We search 8 crystals of space group I4/mmm that contain gold for one with a c-axis Drude plasma energy of 5.2 eV within 0.2 eV, calculating the c-axis Drude plasma energy with PBEsol in the unnamed plane-wave code for one candidate at a time.

We collect the Fermi velocity of the candidates, taken from earlier calculations, in the following table.

```
candidate	mean Fermi velocity (×10⁵ m/s)
Hf2Au	4.9
InCuAu2	13.2
LuAu2	7.3
Au	13.4
YAu2	6.6
Cu2AgAu	10.9
InAu3	10.9
HfAu2	3.0
```

Among crystals of space group I4/mmm that contain gold, a higher Fermi velocity mostly goes with a higher c-axis Drude plasma energy in earlier results. We use this trend to choose the next candidate. Starting with InAu3, we find a c-axis Drude plasma energy of 6.9 eV. This is too high, so we turn to a crystal with a lower Fermi velocity: YAu2, with 6.6 ×10⁵ m/s, gives 4.9 eV. The straight line through the last two results meets the target at a Fermi velocity of about 7.2 ×10⁵ m/s, so LuAu2, with 7.3 ×10⁵ m/s, comes next. It gives 5.1 eV. This crystal meets the requirement, and no further candidates need checking.